Sequential r2SCAN+SOC calculations in the unnamed code are used to identify, among 14 crystals that contain oxygen, a crystal with a density of 6.380 g/cm³ within 0.100 g/cm³. Known values of mean atomic mass for all candidates are as follows.

| candidate | structure | mean atomic mass (u) |
|---|---|---|
| KTi2BiO6 | Fm-3m | 43.98 |
| BaCaTi2O6 | P4/mmm | 36.91 |
| YB3O6 | Ibam | 21.73 |
| Ba2CaTeO6 | Fm-3m | 53.83 |
| PbTiO3 | P4mm | 60.61 |
| SrMoO4 | I4_1/a | 41.26 |
| BaCaTi2O6 | Fm-3m | 36.91 |
| BaNaNb2O6 | P4/mmm | 44.21 |
| Cd2SnO4 | Pbam | 58.22 |
| In2O3 | R3m | 55.53 |
| ZrO2 | Pbca | 41.07 |
| Zr3HfO8 | P4/mmm | 48.35 |
| BaTiO3 | P4mm | 46.64 |
| LaTaO4 | Pbca | 63.98 |

Earlier results for crystals that contain oxygen show that a higher mean atomic mass mostly accompanies a higher density. This trend guides the choice of candidates.

The first candidate, Zr3HfO8, gives a density of 7.344 g/cm³.

This is above the target, so the next candidate has a lower mean atomic mass: SrMoO4, with a mean atomic mass of 41.26 u. It gives 4.686 g/cm³.

A straight line through the last two results places the target at a mean atomic mass of about 45.78 u. The closest remaining candidate is BaTiO3 (46.64 u), which gives 5.966 g/cm³.

The search concludes with a negative result. From the values obtained and the guiding rule, the mean atomic mass of the sought crystal is bounded by 46.64 u and 48.35 u. No untried candidate falls between these bounds. The closest result, 5.966 g/cm³, was obtained for BaTiO3, after three runs in total.